Target: a volume per atom of 25.57 Å³ for MnBr2 (C2/m), within 0.07 Å³. Parameter: pressure. Method: rev-vdW-DF2 in VASP. Runs are limited to 0, 0.5, 1 and 1.5 GPa.

At 0 GPa, the calculated value is 26.20 Å³. Given that the present value is too high and that pressure lowers the volume per atom, the appropriate next setting is 0.5 GPa. It gives 25.61 Å³. This meets the target of 25.57 Å³ within the tolerance, and the search stops here.